Among 8 crystals of space group R3m that contain selenium, I looked for one with an effective electron mass of 0.290 mₑ, give or take 0.008 mₑ. Each candidate was calculated separately with rSCAN in VASP 6.6.1. Structural relaxation was done separately, with PBEsol, before any of these values were calculated.

Here is the band gap for each candidate, taken from earlier calculations:

| candidate | band gap (eV) |
|---|---|
| Sr4GeTe4Se | 1.306 |
| Zn2SeS | 2.078 |
| Mg2SeS | 3.343 |
| Cd2SeS | 1.163 |
| Ba4GeTe4Se | 1.000 |
| Pt4Te3SeS4 | 0.743 |
| Pb5Te2SeS2 | 0.881 |
| MgZn4Se2S3 | 2.285 |

For crystals of space group R3m that contain selenium, earlier results suggest that those with a larger band gap mostly have a smaller effective electron mass. That helps narrow down which candidate to try. The first candidate is Mg2SeS, and its effective electron mass comes out at 0.247 mₑ. That's too low, so next is a crystal with a smaller band gap: MgZn4Se2S3, at 2.285 eV. It gives 0.187 mₑ. MgZn4Se2S3 went in the opposite direction to what the band gap suggested, so the band gap is only a rough guide. Since the result is below the target, I picked a crystal with a smaller band gap, Zn2SeS with 2.078 eV, and got 0.167 mₑ. Zn2SeS went in the opposite direction to what the band gap suggested, so the band gap is only a rough guide. Since the result is below the target, I picked a crystal with a smaller band gap, Sr4GeTe4Se with 1.306 eV, and got 0.288 mₑ. This crystal fits 0.290 mₑ, which means the search is over after four runs.